# Finding the pressure at which MgI2 (CdI2 type) reaches a target band gap

The band gap of MgI2 (CdI2 type) depends on the pressure. Runs with PBE+D3(BJ) in the unnamed code are used to find where it comes to 3.06 eV, within 0.06 eV. Runs can only be done at 0, 0.3, 0.7, 1.5, 3, 5 and 10 GPa. Nothing in between is available.

The search begins at 0 GPa, with a result of 3.52 eV.

With the first run at an extreme setting giving too high a value, there was only one way to go, and 0.7 GPa was run next, giving 3.45 eV.

The linear estimate from the last two runs puts the target near 4.60 GPa. We run at 5 GPa, the closest setting, and obtain 3.23 eV.

A straight line through the last two runs reaches the target at about 8.32 GPa. The nearest available setting is 10 GPa, which gives 2.93 eV.

Neither 5 GPa nor 10 GPa, adjacent among the available settings, gives a result within the tolerance, although their results enclose 3.06 eV. The closer of the two is 10 GPa with 2.93 eV. A linear estimate places the crossing at about 7.83 GPa.